For MoSeS (R3m), the pressure that gives a density of 6.43 g/cm³, within 0.02 g/cm³, is sought here with PBE+D3(BJ) in GPAW 26.7.0. The accessible settings are limited to 0, 1, 2, 3 and 4 GPa, and no intermediate values can be run.

A first run at 0 GPa yields 6.27 g/cm³. At this stage the value is too low. Given that pressure raises the density, 1 GPa is the setting to try next, and it gives 6.39 g/cm³.

Right direction, but not far enough yet. At 3 GPa, further along, the result is 6.58 g/cm³. Between 1 GPa and 3 GPa the target is crossed, so a run at 2 GPa follows, giving 6.49 g/cm³. The search ends without a match. Settings 1 GPa and 2 GPa are neighbours, and their results bracket the target of 6.43 g/cm³, yet both fall outside the tolerance. Of the two, 1 GPa comes closest at 6.39 g/cm³. Linear interpolation places the target at about 1.4 GPa.